The target was a band gap of 1.30 eV, within 0.10 eV, and the candidates were 14 crystals that contain silicon. I calculated them one at a time with revPBE in GPAW. I used structures that had been relaxed beforehand with PBEsol. Here is the mean atomic mass for each candidate, which was known beforehand.

```
candidate     structure  mean atomic mass (u)
Pt2SiGe          Pmn2_1                122.72
RuSi          CsCl type                 64.58
TiSiSn2O8         I-4m2                 36.78
GeSiC2             P3m1                 31.18
FeSi          CsCl type                 41.97
TiSiC2           P6_3mc                 24.99
SiGe        zinc blende                 50.36
SiP2O7           P6_3/m                 20.20
WMoSi4             C2/m                 65.36
Hf3Si2GeN8           Pm                 55.45
MgSiP2            I-42d                 28.58
PtSi               Pnma                111.58
Si5CN8              I-4                 18.89
TaNi3Si3Ge           Pm                 64.24
```

Among crystals that contain silicon, earlier results showed mean atomic mass and band gap mostly moving in opposite directions: a higher mean atomic mass usually meant a smaller band gap. This guided the choice.

My first pick was PtSi, with a result of 0.00 eV.

Too low, so I moved to a lower mean atomic mass and tried WMoSi4, whose mean atomic mass is 65.36 u. The result was 0.00 eV.

That was too low, so I took a crystal with a lower mean atomic mass next: FeSi, with a mean atomic mass of 41.97 u. It gave 0.00 eV.

The result was below the target, so the next candidate needed a lower mean atomic mass. I chose Si5CN8 (18.89 u), which gave 2.30 eV.

Joining the last two results with a straight line gave about 28.92 u for the mean atomic mass needed. I picked MgSiP2 (28.58 u), the nearest one left, and got 1.33 eV.

That was within the tolerance of the target, so this crystal was the one I was looking for.